**Mean nearest-neighbour distance of NbSi5Ge3C3 (P3m1) as a function of biaxial strain in the (0001) plane**

At which biaxial strain in the (0001) plane does the mean nearest-neighbour distance of NbSi5Ge3C3 (P3m1) reach 2.099 Å, within 0.001 Å? GFN1-xTB calculations in tblite are used to find out. No settings other than 0, +1.2, +2.4 and +3.6 % can be run.

The first run, at +1.2 %, gives 2.092 Å. The search moves to +2.4 %, because the value is too low and stretching a crystal usually moves its atoms apart. The result there is 2.096 Å. By a linear estimate, the target lies at about +3.3 %. The next run uses +3.6 %, the nearest available, and gives 2.099 Å. The tolerance is met, and the search concludes.